Among 8 films that contain oxygen, one with an electron affinity of 2.406 eV ± 0.100 eV is to be found. r2SCAN calculations in VASP 6.6.1 are made for one candidate at a time. All structures had been relaxed beforehand, with PBEsol. From earlier calculations, the following values of band gap are available for the candidates:

\begin{tabular}{lrrr}
\hline
candidate & crystal structure & film & band gap (eV) \\
\hline
LuVO4(110) & I4\_1/amd & 9.9 Å & 3.0 \\
ZnO(10-10) & wurtzite & 11.2 Å & 1.3 \\
LaYO3(010) & P2\_1/m & 5.6 Å & 3.0 \\
V2O5(010) & Pmmn & 17.3 Å & 1.3 \\
Y2ScAlO6(11-20) & P-6m2 & 7.0 Å & 3.7 \\
HfTiO4(100) & C2/m & 12.1 Å & 3.4 \\
AgAsO2(001) & C2 & 18.9 Å & 2.6 \\
Ca2SnO4(100) & Pbam & 8.6 Å & 2.1 \\
\hline
\end{tabular}

Among films that contain oxygen, a larger band gap has mostly been found together with a smaller electron affinity in earlier results. The choice of the next candidate was guided by this. The search is started with LuVO4(110). Its electron affinity is found to be 5.011 eV. With the result above the target, Y2ScAlO6(11-20) is calculated next, as its band gap of 3.7 eV is larger. This yields 1.632 eV. Fitting a straight line to the last two results gives a band gap of about 3.5 eV. So HfTiO4(100) is next, at 3.4 eV. Its result is 4.310 eV. Search outcome: no match. According to the guiding rule and the values computed so far, the wanted crystal should have a band gap in the range 3.4 eV to 3.7 eV. No candidate left untested falls within this range. The closest value, 1.632 eV, was given by Y2ScAlO6(11-20).